## Search over strain along [0001] under uniaxial stress for a chosen mean nearest-neighbour distance of MgZn3Se2S2 (P3m1)

The question here is which strain along [0001] under uniaxial stress brings the mean nearest-neighbour distance of MgZn3Se2S2 (P3m1) to 2.427 Å, within 0.001 Å. I ran PBE in the unnamed code to find it. The available runs cover -2.25, -1.5, -0.75 and 0 % and nothing in between.

Starting at -0.75 %, I obtain 2.422 Å. With the value too low, I used what is known from physics: stretching a crystal usually moves its atoms apart. That pointed me to 0 %, and the run gave 2.427 Å. That is within the tolerance, so I ended the search here after two runs.